What biaxial strain in the (0001) plane gives Hf4C3N (R-3m) the wanted mean nearest-neighbour distance

Aim of these runs: find the biaxial strain in the (0001) plane at which the mean nearest-neighbour distance of Hf4C3N (R-3m) comes to 2.298 Å within 0.001 Å. Method: PBE, program: VASP. My calculations are restricted to -0.5, 0, +0.5 and +1 %, so the answer has to come from those runs.

Starting point: +0.5 %, giving 2.292 Å.

The last result is too low, and stretching a crystal usually moves its atoms apart. I therefore chose +1 % as the next setting. Result: 2.297 Å.

That is inside the tolerance, and I need no further runs.